# Formation energy screening across crystals that contain hafnium

The aim is to find, among 15 crystals that contain hafnium, one with a formation energy of -1.811 eV/atom (tolerance 0.100 eV/atom). Each candidate is calculated in turn with SevenNet-l3i5 in SevenNet.

Earlier calculations give the following mean nearest-neighbour distances for the candidates:

```
candidate          mean nearest-neighbour distance (Å)
Hf3Ti2W3C4 (P3m1)                                 2.31
HfTa2Ge6 (C222)                                   2.68
HfCu4SnO8 (P2/m)                                  1.95
HfCu2HgS4 (I-42m)                                 2.38
ZrHfSi2O8 (P2)                                    1.79
HfO2 (P2_1/c)                                     2.08
HfSiSnO6 (P2)                                     1.77
HfGa6W (C2/m)                                     2.70
ZrHfTiNbO8 (P2)                                   2.02
Hf2Ti2Si3Ge (Pm)                                  2.55
HfNbP (Pnma)                                      2.60
Sr2HfTiO6 (P4mm)                                  2.10
Hf2In3Au3 (Amm2)                                  2.94
Hf2SN2 (Immm)                                     2.23
ZrHfGe2O8 (Cm)                                    1.88
```

Previous results for crystals that contain hafnium say that a larger mean nearest-neighbour distance mostly means a higher formation energy, at least within this group. The search relies on that.

The calculated formation energy of HfNbP, the first candidate, is -0.859 eV/atom. That is above target. Next is Hf3Ti2W3C4, with a smaller mean nearest-neighbour distance of 2.31 Å. Result: -0.222 eV/atom. For Hf3Ti2W3C4 the value moved away from the target. The tendency with mean nearest-neighbour distance does not hold here. Since the value is too high, a smaller mean nearest-neighbour distance is needed. ZrHfGe2O8, with 1.88 Å, gives -2.455 eV/atom. A straight line through the last two results puts the target at a mean nearest-neighbour distance of about 2.00 Å. The closest remaining candidate is ZrHfTiNbO8 (2.02 Å), which gives -3.057 eV/atom. Contrary to the rule of thumb, ZrHfTiNbO8 lands further from the target, so more than mean nearest-neighbour distance matters. Since the value is too low, a larger mean nearest-neighbour distance is needed. Hf2SN2, with 2.23 Å, gives -1.762 eV/atom. This crystal meets the target within the tolerance. Total: five runs.